Target: a maximum zone-centre phonon frequency without LO shift of 1030.31 cm⁻¹ (tolerance 4.00 cm⁻¹) for WO3 (P6/mmm), adjusted through the strain along [11-20] under uniaxial stress. Method: PET-MAD-S 1.6, UPET. Calculations are available only at -2.4, -1.2, 0, +1.2 and +2.4 %.

The search starts at 0 %, with a result of 951.80 cm⁻¹.

The result lies below the target. A second run at -2.4 %, needed to establish the direction, gives 1029.56 cm⁻¹. With this result inside the tolerance, the search is complete. It required two runs.